### Crystals of space group P2/c screened by minimum direct gap

Among 9 crystals of space group P2/c, one with a minimum direct gap of 3.994 eV, within 0.060 eV, was sought. Each candidate was calculated in turn with mBJ in VASP. Before these calculations, all structures were relaxed with PBEsol. Each candidate's mean atomic mass was known beforehand, as listed here.

```
candidate  mean atomic mass (u)
ZrTiO4                     33.8
TaAlO4                     45.3
LuTaO4                     70.0
MgWO4                      45.4
HfGeO4                     52.5
YNbO4                      41.0
ZrGeO4                     38.0
TaInO4                     60.0
YTaO4                      55.6
```

Among crystals of space group P2/c, a higher mean atomic mass mostly went with a larger minimum direct gap in earlier results, and the search made use of this.

The search started from TaAlO4, which gave 5.177 eV.

This was too high, so a crystal with a lower mean atomic mass came next: ZrTiO4, with a mean atomic mass of 33.8 u. It gave 3.830 eV.

A linear estimate from the last two results placed the target near a mean atomic mass of 35.2 u. The closest remaining candidate was ZrGeO4, at 38.0 u, which gave 4.853 eV.

The search ended without a match. Based on the results obtained and the rule that guided the search, the wanted crystal was expected to have a mean atomic mass between 33.8 u and 38.0 u, but none of the untried candidates fell in that range. The closest result was that of ZrTiO4, at 3.830 eV.